## Finding the share of Cl replaced by Br at which KCl (CsCl type) reaches a target electronic permittivity

For KCl (CsCl type), where does the electronic permittivity hit 2.968, to within 0.010, as we vary the share of Cl replaced by Br? We find out with PBEsol in VASP 6.6.1. Now, runs can be done at 0, 25, 50, 75 and 100 %, but not at any other setting.

Beginning at 75 %, the result is 2.898. That is too low, and from a single run we can't tell which way to move, so the second run goes at 50 %. It gives 2.825. Following a straight line through the last two results lands us near 99 %. Running at the closest setting, 100 %, we get 2.973. That is within the tolerance of the target, so the search stops here.